Goal: a longitudinal speed of sound of 5.751 km/s, within 0.100 km/s, among 10 crystals that contain magnesium. Method: r2SCAN+rVV10 in the unnamed code, applied to one candidate after another.

Earlier calculations give the volume per atom of each candidate. The table lists these values.

| candidate | structure | volume per atom (Å³) |
|---|---|---|
| BaMg4Si3 | P4/mmm | 22.65 |
| MgPbO3 | R3c | 11.93 |
| MgZnCd2O4 | Amm2 | 14.40 |
| MgTiO3 | R3c | 10.12 |
| MgZnCd2S2O2 | Amm2 | 18.73 |
| MgCoO3 | R-3 | 9.23 |
| Mg3Al | Cu3Au type | 20.59 |
| MgSiAs2 | I-42d | 23.20 |
| MgSiO3 | R3c | 8.32 |
| MgHf2ZnO6 | R3 | 11.40 |

Earlier results on crystals that contain magnesium help here. Where the volume per atom is larger, the longitudinal speed of sound is mostly lower. The next candidate is chosen on this basis.

First candidate: MgPbO3, with a longitudinal speed of sound of 5.520 km/s. The result is too low. MgHf2ZnO6 has a smaller volume per atom, namely 11.40 Å³. It comes out at 5.758 km/s. That crystal meets the target of 5.751 km/s. The search ends after two runs.